Finding a crystal with a chosen minimum direct gap among crystals of two elements

Goal: a minimum direct gap of 4.06 eV, within 0.10 eV, among 11 crystals of two elements. Method: LDA (VWN) in FLEUR, applied to one candidate after another. The atomic positions and cells had already been relaxed with r2SCAN. We already know the mean atomic mass of every candidate. It is listed below:

| candidate | mean atomic mass (u) |
|---|---|
| Nb2O5 (P2/m) | 38.0 |
| ZrO2 (P2_1/c) | 41.1 |
| LiF (rock salt) | 13.0 |
| LaBr3 (P6_3/m) | 94.7 |
| GeC (zinc blende) | 42.3 |
| BP (zinc blende) | 20.9 |
| In2O3 (R3m) | 55.5 |
| Y2O3 (P-3m1) | 45.2 |
| BaSe3 (P-42_1m) | 93.6 |
| NaS (P6_3/mmc) | 27.5 |
| Li2S (antifluorite) | 15.3 |

For crystals of two elements, mean atomic mass and minimum direct gap tend to move in opposite directions. A higher mean atomic mass mostly means a smaller minimum direct gap. This trend steers the search. The first candidate is Nb2O5. Its minimum direct gap comes out as 2.42 eV. The result is too low. Li2S has a lower mean atomic mass, namely 15.3 u. It comes out at 4.09 eV. This is the crystal we wanted. No further candidates are needed.